# Which biaxial strain in the (110) plane brings the volume per atom of Ti2Al3RhRu4 (P4mm) to a set value?

We look for the biaxial strain in the (110) plane that brings the volume per atom of Ti2Al3RhRu4 (P4mm) to 13.290 Å³, with a tolerance of 0.020 Å³. Each run uses PET-OMAD-S in UPET. For this task, you pick your runs from -2.25, -1.5, -0.75 and 0 % and from nothing else.

At −2.25 %, the first calculation yields 13.152 Å³. So far the result is too low. We know that stretching a crystal usually gives it more volume. This tells us which side to search, and the next run uses −0.75 %, which gives 13.416 Å³. A straight line through the last two runs reaches the target at about −1.47 %. The nearest available setting is −1.5 %, which gives 13.284 Å³. With this result the search is complete.